## Screening crystals of space group P-3m1 for a target density

The question was which of these 10 crystals of space group P-3m1 has a density of 9.559 g/cm³, give or take 0.300 g/cm³. I ran the candidates one by one with PET-OMat-S in UPET. The mean atomic mass is already known for every candidate. Here it is:

| candidate | mean atomic mass (u) |
|---|---|
| Zr3CN2 | 52.28 |
| SnPb2S3 | 104.88 |
| CaMn2Sb2 | 78.69 |
| Hf3Nb2SiN6 | 69.45 |
| SrCd2P2 | 74.88 |
| GaPt9Sn2 | 171.91 |
| Mg2ZnO3 | 27.00 |
| Ta2Nb3Mo | 122.76 |
| TaNb2Ru9 | 106.37 |
| TiWSe2 | 97.41 |

Earlier results for crystals of space group P-3m1 show that those with a higher mean atomic mass mostly have a higher density. I used that to pick the next candidate. Mg2ZnO3 came first, with a result of 4.560 g/cm³. Too low. Next was CaMn2Sb2, with a higher mean atomic mass of 78.69 u. The result was 4.887 g/cm³. The result was below the target. So I went to a higher mean atomic mass and chose Ta2Nb3Mo (122.76 u). That gave 11.440 g/cm³. Drawing a straight line through the last two points gives a mean atomic mass of roughly 110.11 u. TaNb2Ru9, at 106.37 u, is the nearest one left. It gave 11.916 g/cm³. With TaNb2Ru9 the result moved the wrong way. So mean atomic mass isn't the only factor. I continued from there. Being above the target, this result points to a lower mean atomic mass. TiWSe2, with 97.41 u, was therefore calculated next and gives 9.576 g/cm³. That matches 9.559 g/cm³ within the tolerance. This is the one. It took five runs.